### Finding a target longitudinal speed of sound among crystals of space group Cmcm

Among 11 crystals of space group Cmcm, we looked for one with a longitudinal speed of sound of 4.8 km/s, within 0.1 km/s. The longitudinal speed of sound was calculated with MACE-MPA-0 in MACE, candidate by candidate.

Earlier calculations gave the mean nearest-neighbour distance of each candidate. The table lists them.

```
candidate  mean nearest-neighbour distance (Å)
CsYHgS3                                  2.753
Cu3Ag3Pt                                 2.667
V3Mo                                     2.594
MgTeO4                                   1.875
ThAl2Pt                                  2.805
EuRh2SiAs                                2.557
YRe2GeC                                  2.219
CsAgO                                    2.387
Y2ZrO5                                   2.151
AlNiRu                                   2.550
CsBaI3                                   3.559
```

Among crystals of space group Cmcm, a larger mean nearest-neighbour distance had mostly gone with a lower longitudinal speed of sound in earlier results. We used this to choose.

The first candidate was Cu3Ag3Pt. Its longitudinal speed of sound came out as 3.8 km/s.

Too low. The next candidate needed a smaller mean nearest-neighbour distance. CsAgO had 2.387 Å and gave 2.7 km/s.

The value for CsAgO went the wrong way. Mean nearest-neighbour distance did not explain everything. We kept searching. To bring the value up, we choose a crystal with a smaller mean nearest-neighbour distance, namely MgTeO4 (1.875 Å). The result is 4.8 km/s.

That result lay within the tolerance. This was the crystal looked for, found after three runs.